Which of 13 crystals that contain aluminium comes to a shear modulus of 16.83 GPa, within 3.00 GPa, was determined through successive r2SCAN calculations in GPAW, one candidate per run.

Values of the volume per atom from earlier calculations are available for all candidates and are given in the table.

```
candidate            volume per atom (Å³)
LiAl (Fd-3m)                       16.055
Al2CuAsSe2 (I-4m2)                 22.124
AlInSbAs (P3m1)                    28.773
AlAs (rock salt)                   18.268
Al3CuAs2Se2 (P-4m2)                22.330
AlPd (CsCl type)                   14.290
AlNi (CsCl type)                   11.773
Mg2AlCuTe4 (I-42m)                 30.476
Al4Bi2SbAs (P-42m)                 28.938
AlAg3 (Fm-3m)                      16.749
AlN (wurtzite)                     10.449
AlPt (P2_13)                       14.599
Zn2AlAgS4 (I-42m)                  20.343
```

In earlier results for crystals that contain aluminium, the shear modulus mostly falls as the volume per atom rises, and this relation guided which candidate came next.

For AlInSbAs, the first crystal calculated, the shear modulus is 30.09 GPa. Too high a value calls for a larger volume per atom, so Mg2AlCuTe4, with 30.476 Å³, follows and gives 18.14 GPa. This crystal is therefore the one that was sought, and the search ended there.